Identification of a crystal with the required band gap among crystals of space group R3m

From 9 crystals of space group R3m, a crystal with a band gap of 1.740 eV, within 0.100 eV, is to be found. Candidates are calculated singly with HSE06 in the unnamed code. Relaxation of the crystal structures had been carried out with PBE in advance.

The candidates are listed with their known mean atomic mass.

```
candidate,mean atomic mass (u)
Mg2Zn3Te3Se2,78.5
Ca2Zn3Te3Se2,81.7
HgSnCO,86.8
Ge2SiN4,32.8
Sn4PbTe2S3,103.3
SnC,65.4
Al4SbAsP2,45.8
Si2GeN4,26.4
Al2Ga2As3P,56.1
```

For crystals of space group R3m, earlier calculations indicate that the band gap is mostly smaller where the mean atomic mass is higher. Candidates are selected with this in mind. For Ca2Zn3Te3Se2, the first candidate, the band gap comes out as 1.369 eV. This is too low, so a crystal with a lower mean atomic mass is taken next: Mg2Zn3Te3Se2, with 78.5 u. It gives 1.583 eV. Too low. A lower mean atomic mass is chosen next, that of Al2Ga2As3P (56.1 u), which yields 1.799 eV. This matches 1.740 eV within the tolerance, so the search is concluded with this crystal.